## Finding the strain along [0001] under uniaxial stress that gives BaPbSO (R3m) a chosen transverse strain

This section searches for the strain along [0001] under uniaxial stress that brings the transverse strain of BaPbSO (R3m) to -0.310 %, to within 0.060 %, using MACE-MPA-0 calculations in MACE. The choice is limited to -2, -1, +1 and +2 %, since these are the only settings at which runs can be made.

The result of the first run, at -2 %, is 0.594 %. Here the value is too high, and a crystal that is stretched in one direction usually shrinks across it. This points to +1 % as the next setting, which yields -0.282 %. The target, -0.310 %, is reached within the tolerance, so the search ends.